The task is to find, among 8 crystals of space group Amm2, one with a density of states near the Fermi level of 0.368 states/eV per atom within 0.010 states/eV per atom. Each candidate is calculated in turn with WC in Quantum ESPRESSO 7.5. The crystal structures were relaxed beforehand with another method, PBEsol. Known in advance is the mean atomic mass of every candidate:

\begin{tabular}{lr}
\hline
candidate & mean atomic mass (u) \\
\hline
Hf2NiCu & 119.8 \\
La2AuPdSi4 & 86.7 \\
CsB3C5 & 25.0 \\
Ba2SiGe & 93.8 \\
MgScGe2 & 53.6 \\
BaB3C5 & 25.5 \\
Ni2Pd3PtSi3 & 79.6 \\
La2CoPdSi4 & 69.4 \\
\hline
\end{tabular}

Since earlier results for crystals of space group Amm2 mostly pair a higher mean atomic mass with a higher density of states near the Fermi level, this trend directs the search.

1. The search begins with La2AuPdSi4, which gives 0.467 states/eV per atom.
2. Since the value is too high, the search moves to a lower mean atomic mass. The choice is La2CoPdSi4 (69.4 u), which gives 0.361 states/eV per atom.

The search therefore ends here, after two runs, with the crystal that reaches 0.368 states/eV per atom.